## Which of the crystals that contain antimony has the wanted minimum direct gap

Which of 8 crystals that contain antimony has a minimum direct gap of 2.78 eV, within 0.10 eV? The minimum direct gap is calculated for one candidate at a time with LDA in CP2K.

Earlier calculations give the volume per atom of every candidate. These values are collected in the following table.

```
candidate       structure  volume per atom (Å³)
GeBi2Sb2Te7          P3m1                 31.03
SbAsSe3              Pnma                 24.60
KNa2Sb            Heusler                 26.79
AlBSbP               P3m1                 18.86
ScNiSb       half-Heusler                 17.72
KSbO3                 R-3                 15.08
Sb4Se3S3           Pmn2_1                 24.68
NaSbSe2              R-3m                 24.65
```

Among crystals that contain antimony, a larger volume per atom has in earlier results mostly gone together with a smaller minimum direct gap. The search draws on this tendency.

For NaSbSe2, the first candidate, the calculation yields 0.78 eV.

The next candidate, KSbO3, has a smaller volume per atom of 15.08 Å³, since the last result was too low. It gives 2.92 eV.

Through the two latest results we draw a straight line, which meets the target near a volume per atom of 15.71 Å³. We take ScNiSb, with 17.72 Å³, and obtain 1.37 eV.

The search ends without a match. On the results so far and the rule that guided the search, the wanted crystal should have a volume per atom between 15.08 Å³ and 17.72 Å³. None of the untried candidates lies in that range. The closest result was that of KSbO3, at 2.92 eV.